For VCoSe4 (Cmmm), we searched for the pressure yielding a mean nearest-neighbour distance of 2.2714 Å within 0.0030 Å, with each run calculated at the LDA level in GPAW. Runs can be carried out only at 0, 2.5, 5, 7.5 and 10 GPa, with no intermediate settings.

The first run, at 0 GPa, gives 2.3316 Å. It is known that pressure usually brings the atoms closer together. As the value reached so far is too high, the search moves to the side this points to, where 2.5 GPa gives 2.3136 Å.

The linear estimate based on the last two runs is about 8.4 GPa, and the closest setting that can be used, 7.5 GPa, gives 2.2830 Å. According to a linear estimate from the last two runs, the target is reached at about 9.4 GPa. At 10 GPa, the closest available setting, we find 2.2698 Å. This value is within the tolerance, so the search ends after four runs.